This entry follows a search among 11 crystals that contain iron for a net spin moment per atom of 0.310 μB, to within 0.070 μB. Each candidate was calculated in turn with PBE in VASP.

Previous calculations already provide the density of states near the Fermi level for all candidates. They are collected in the table.

\begin{tabular}{lrr}
\hline
candidate & structure & DOS within 0.2 eV of the Fermi level (states/eV per atom) \\
\hline
Ba2TaFeO6 & P4/mmm & 0.233 \\
Fe3Ni3Pt & R3m & 0.967 \\
Ga2FeCo & Pmc2\_1 & 0.833 \\
FeSi & NiAs type & 0.724 \\
Mn3Fe2O5 & R-3m & 0.673 \\
Fe3CoB2 & Fmm2 & 0.735 \\
FePbCO2 & P4/mmm & 0.386 \\
La2ScFeO6 & R-3 & 0.559 \\
Fe3Co2Pt & P4/mmm & 0.736 \\
Fe7Co & C2/m & 0.792 \\
Fe2CuAuAs2 & P-4m2 & 0.914 \\
\hline
\end{tabular}

Earlier results for crystals that contain iron show that those with a higher density of states near the Fermi level mostly have a larger net spin moment per atom. This guides the choice of the next candidate.

The search begins with La2ScFeO6, which gives 0.500 μB.

That is too high, so a crystal with a lower density of states near the Fermi level comes next: FePbCO2, with a density of states near the Fermi level of 0.386 states/eV per atom. It gives 0.322 μB.

This crystal is the one we were looking for, so the search stops here.